The question is which of 11 crystals that contain aluminium has a Debye temperature of 601.4 K, within 10.0 K. The Debye temperature is calculated with PET-OMat-S in UPET, one candidate at a time. The mean atomic mass of each candidate, known in advance, is listed here.

| candidate | structure | mean atomic mass (u) |
|---|---|---|
| ScAlGa2N4 | Pm | 33.4 |
| SrAlPt | P-6m2 | 103.2 |
| TaAl2W3Mo2 | C2 | 122.3 |
| Al4NiRhRu2 | R-3m | 59.0 |
| Al5CoNi2Rh2 | C2/m | 51.7 |
| Al3GaIn4As4P4 | P1 | 64.6 |
| Al6Ni2PtRh3 | P4mm | 65.3 |
| Al2InN3 | P-3m1 | 35.1 |
| AlGaInN3 | P2_1 | 42.3 |
| Al3Ga3As5P | P3m1 | 58.0 |
| TiAlInCu | P4mm | 63.3 |

What helps in picking candidates is that, for crystals that contain aluminium, earlier results mostly pair a higher mean atomic mass with a lower Debye temperature.

1. For Al3Ga3As5P, the first one tried, the Debye temperature is 361.8 K.
2. Too low. A lower mean atomic mass should help, so ScAlGa2N4 is next, with a mean atomic mass of 33.4 u, and it gives 604.1 K.

So this crystal is the one, found after two runs.